This entry finds the share of Cd replaced by Zn at which the volume per atom of Cd2SeS (P-4m2) reaches 23.432 Å³, within 0.300 Å³. Calculations with PET-OMat-S in UPET 0.3.1 supply each value. Only the settings 0, 25, 50, 75 and 100 % are available for this search.

The search begins at 100 %, which yields 21.871 Å³. The first result, from a setting at the end of the range, lies below the target. The remaining settings all lie on one side, and the search picks 75 % from them. This run returns 23.265 Å³. This lies within the tolerance, so the search stops here.